We look for a crystal among 10 mercury-doped crystals whose substitution energy is 1.8 eV, to within 0.3 eV. Each candidate is calculated in turn with PBE, using VASP.

Earlier calculations provide the change in volume per atom for every candidate, as summarised below.

```
candidate  crystal structure                                                               defect  change in volume (%)
ZnCd2S3                 P3m1                                           Hg-doped, cell of 24 atoms                 0.274
Mg2AgPd                 Cmmm  Hg-doped, +1.2% biaxial strain in the (110) plane, cell of 32 atoms                 0.343
GaAlN2                  C222  Hg-doped, −0.5% biaxial strain in the (110) plane, cell of 32 atoms                 2.363
Zn2Ag3                  R-3m                                           Hg-doped, cell of 35 atoms                 1.401
Ti2GaCuO6                 R3                                           Hg-doped, cell of 40 atoms                 3.470
Li2VAlO4                P2/m                                           Hg-doped, cell of 32 atoms                 5.847
AlGaIn2O6              P-6m2                                           Hg-doped, cell of 40 atoms                 3.377
GaPt                   P2_13                                           Hg-doped, cell of 32 atoms                 1.678
La2AlGaO6                R-3                                           Hg-doped, cell of 40 atoms                 3.854
Y2ScInN4               I-4m2                                           Hg-doped, cell of 32 atoms                 0.590
```

For mercury-doped crystals, previous results indicate that the substitution energy is mostly higher where the change in volume per atom is larger. This trend is used to choose candidates. The first candidate is Hg-doped La2AlGaO6, and its substitution energy comes out as 6.6 eV. That is above the target, so we choose Hg-doped Zn2Ag3, whose change in volume per atom of 1.401 % is smaller. It gives 0.3 eV. Following a straight line through the last two results, the target should lie near a change in volume per atom of 1.985 %. The closest remaining candidate, Hg-doped GaPt at 1.678 %, gives 1.8 eV. The search is complete after three runs, with this crystal as the result.